At which pressure does the change in volume per atom of Al2CoRu (Heusler) come to -6.3 %, within a tolerance of 0.3 %? Calculations with PBEsol, carried out in Quantum ESPRESSO, are used to answer this. Runs were possible at 5, 10, 15 and 20 GPa only, and the discussion below is confined to these settings.

The first calculation, at 5 GPa, gives -2.3 %.

The value obtained at the extreme setting used first is too high. This leaves only the settings on one side to be examined, beginning with 10 GPa, for which the calculation gives -4.4 %.

The straight line defined by the last two results crosses the target at roughly 14.5 GPa. The run at 15 GPa, the nearest setting, gives -6.2 %.

As this value is within the tolerance of the target, the search is concluded, having required three runs in total.